Our aim was to locate the biaxial strain in the (0001) plane at which YAlN2 (P3m1) has a strain normal to the plane of −2.28 %, allowing a deviation of 0.20 %, and we did this through a series of LDA calculations in VASP. Only the settings -2, -1, +1 and +2 % were available for runs, and no values between them have been computed.

The first run, at +1 %, gave −1.18 %. The value obtained so far was too high, and since a crystal that is stretched in a plane usually gets thinner across it, the search moved to +2 %, which gave −2.42 %. This lies within the tolerance, so the search ended here after two runs.